Target: a mean nearest-neighbour distance of 1.964 Å (tolerance 0.001 Å) for ScAl2InN4 (P3m1), to be reached by adjusting the pressure. Method r2SCAN, code unnamed. No settings other than 0, 1.5, 3 and 4.5 GPa can be run.

Run 1, at 1.5 GPa: 1.959 Å.

The current value is too low. Since pressure usually brings the atoms closer together, the next run uses 0 GPa, which gives 1.964 Å. This matches the target within tolerance. Two runs in total.